### Tuning the volume per atom of TaC (rock salt) by share of Ta replaced by Hf

At which share of Ta replaced by Hf does the volume per atom of TaC (rock salt) reach 10.96 Å³, within 0.06 Å³? PBEsol calculations in VASP answer this. The entries for this crystal cover 0, 25, 50, 75 and 100 % and no other settings.

The search begins at 75 % with a result of 11.84 Å³.

Above target, direction unknown: a run at 25 % gives 11.22 Å³.

The last two results, joined by a straight line, point to about 4 %. At 0 %, the nearest setting, the result is 10.97 Å³.

The result lies within the tolerance, and the search stops here.